# Finding the number of layers that gives AlSe (C2/m) a chosen band gap

At which number of layers does the band gap of AlSe (C2/m) reach 1.793 eV, within 0.020 eV? This section answers the question with r2SCAN+D3(BJ) calculations in VASP. Keep in mind that the settings are fixed in advance. Only 1, 2, 3 and 5 layers can be used.

The search begins with a run at 5 layers, which gives 1.605 eV. The first run was made at an extreme setting, and the result was below the target. This leaves settings on one side only. We therefore try 2 layers next and obtain 1.780 eV. This is within the tolerance, so the search ends after two runs.